A search was made for the biaxial strain in the (0001) plane that brought the band gap of TiO2 (P3_221) to 3.88 eV, within 0.01 eV, using calculations with r2SCAN in the unnamed plane-wave code. The calculations were restricted to 0, +0.8, +1.6 and +2.4 %, and no other settings were available.

A first calculation was carried out at 0 % and gave 3.90 eV. Because the opening run sat at an extreme of the range and its result exceeded the target, the search continued from the one side left open. Setting +0.8 % was tried next and yielded 3.88 eV. The target was reached at +0.8 %, with a value of 3.88 eV. The search had taken two runs.